# The minimum direct gap across crystals that contain germanium: a search for a set value

The task is to find which of 13 crystals that contain germanium has a minimum direct gap of 2.222 eV, within 0.100 eV. The minimum direct gap is calculated for one candidate at a time with HSEsol in the unnamed code. The calculations used structures previously relaxed with PBE. The following table lists the mean atomic mass, already known, for each candidate.

```
candidate           mean atomic mass (u)
Zr2HfGeO8 (Pmm2)                    46.8
Hf5GeN8 (Pm)                        76.9
Hf3GeO8 (P4/mmm)                    61.3
SiGe3 (R-3m)                        61.5
ZrGeO4 (Cmmm)                       38.0
Ga4GeS8 (C2/m)                      46.8
ZrHfGe2O6 (P4/mmm)                  51.1
MgGeO3 (R-3)                        29.0
TiGeO4 (Cmmm)                       30.7
ZnCdGe2O4 (Cm)                      48.4
SiGe (R-3m)                         50.4
SiGe (zinc blende)                  50.4
GeC7 (P-43m)                        19.6
```

Earlier results show that for crystals that contain germanium the minimum direct gap is mostly smaller when the mean atomic mass is higher. The choice of candidates follows this trend.

SiGe (zinc blende) is calculated first. Its minimum direct gap is 2.072 eV. Since the value falls short of the target, the search moves to a lower mean atomic mass and takes Zr2HfGeO8 (46.8 u). Its result is 2.213 eV. This meets the target within the tolerance, and the crystal sought is thus identified.